Tuning the density of GaAlP2 (Pmn2_1) by biaxial strain in the (001) plane

Here we look for the biaxial strain in the (001) plane at which the density of GaAlP2 (Pmn2_1) equals 3.244 g/cm³, within 0.009 g/cm³, based on PET-OMAD-S+D3(BJ) calculations in UPET. Runs are available only at the following settings: -3, -1.5, 0, +1.5 and +3 %.

Starting at 0 %, the calculation gives 3.333 g/cm³. At this point the value is too high. We know that stretching a crystal usually lowers its density. Following that, the next choice is +3 %, and the result is 3.249 g/cm³. This meets the target: +3 %, with 3.249 g/cm³.